Calculations with PBEsol in Quantum ESPRESSO are used to find the share of Sr replaced by Ca at which the density of SrSe (rock salt) is 3.94 g/cm³, within 0.04 g/cm³. Runs can be performed at 0, 25, 75 and 100 % and at no other settings.

The search begins at 25 %, where the value is 4.48 g/cm³. This is too high, and a single run does not show in which direction to move. A second run is therefore made at 75 %, giving 4.11 g/cm³.

The straight line through the two most recent results meets the target at roughly 98 %. At 100 %, the nearest setting that can be used, the calculation gives 3.91 g/cm³. The target, 3.94 g/cm³, is thus reached within the tolerance after three runs.